### Searching crystals of space group P3m1 for a target volume per atom

Which of 11 crystals of space group P3m1 has a volume per atom of 26.20 Å³, within 0.70 Å³? We answer this by calculating one candidate at a time with PET-OMat-S in UPET 0.3.1.

The table below lists the mean atomic mass of each candidate, which is already known.

\begin{tabular}{lr}
\hline
candidate & mean atomic mass (u) \\
\hline
Ta2W4CN5 & 98.28 \\
ZnCd5Se3S3 & 80.04 \\
Si3Ge5Pb3C & 90.08 \\
InTlSbN & 113.74 \\
AlGa2Sb2As & 80.81 \\
Si3PbC4 & 42.44 \\
Zn4TeS3 & 60.66 \\
Ge5Sn & 80.31 \\
Sc2AlGa3N6 & 34.18 \\
Ge2SnPb2C & 115.06 \\
TaMo7N8 & 60.29 \\
\hline
\end{tabular}

Among crystals of space group P3m1, a higher mean atomic mass mostly goes with a larger volume per atom, as earlier results show. We use this to choose which candidate to calculate.

1. For TaMo7N8, the first candidate, the volume per atom is 10.21 Å³.
2. Since we are below the target, we move to a higher mean atomic mass. Ge2SnPb2C, at 115.06 u, gives 26.42 Å³.

This crystal is therefore the one we were looking for, and the search ends after two runs.